Calculations (PBE, GPAW) are used to find at which biaxial strain in its plane the film height of ZrS2 (single layer) equals 2.96 Å, to within 0.01 Å. Only the settings -2, -1, 0, +1 and +2 % are available for calculation.

At +1 %, 2.86 Å is obtained. This is too low. The direction is not known from one run, so a second run is made at 0 %. It gives 2.90 Å. Not far enough yet. The next run is at -2 %: 2.96 Å. This falls within the tolerance, so no further settings were tried.